**Screening crystals of space group I-4m2 for a target Debye temperature**

Calculations with Stillinger-Weber in LAMMPS are carried out on 13 crystals of space group I-4m2, one at a time, to find one with a Debye temperature of 173 K, within 5 K. Values of the mean nearest-neighbour distance from earlier calculations are available for each candidate and are shown in the table below.

| candidate | mean nearest-neighbour distance (Å) |
|---|---|
| Zn3TeS2 | 2.4202 |
| ZnHg2S3 | 2.4461 |
| Zn5Te4Se | 2.5921 |
| Zn2HgS3 | 2.3820 |
| ZnCd2Te3 | 2.7301 |
| Zn5Se4S | 2.4275 |
| Zn5Se2S3 | 2.3813 |
| Zn8Te4Se3S | 2.4904 |
| ZnHg2Te3 | 2.7251 |
| ZnHg2Se3 | 2.5519 |
| Zn3Hg2Te5 | 2.6917 |
| Hg5TeS4 | 2.5654 |
| Zn3TeSe2 | 2.5007 |

In earlier results for crystals of space group I-4m2, those with a larger mean nearest-neighbour distance have mostly shown a lower Debye temperature. The search makes use of this relation when selecting candidates.

The first calculation is carried out for Zn3TeS2 and yields a Debye temperature of 293 K.

Since the result exceeds the target, the next candidate should have a larger mean nearest-neighbour distance. ZnHg2Te3, at 2.7251 Å, is selected and yields 155 K.

A straight line through the last two results places the target at a mean nearest-neighbour distance of about 2.6853 Å. Of the remaining candidates, Zn3Hg2Te5 comes closest, at 2.6917 Å, and gives 172 K.

The value agrees with the target of 173 K within the tolerance, so this crystal is the one being looked for.